**Density of SiO2 (rutile) as a function of biaxial strain in the (001) plane**

The biaxial strain in the (001) plane giving SiO2 (rutile) a density of 4.157 g/cm³ (within 0.007 g/cm³) is sought. Each run uses PET-OMat-S+D3(BJ) in UPET. Runs are available only at 0, +0.8, +1.6 and +2.4 %.

Initial setting 0 %, result 4.208 g/cm³.

+0.8 % was chosen next because stretching a crystal usually lowers its density and the value so far is too high. It gives 4.158 g/cm³.

That meets the tolerance. No further runs needed.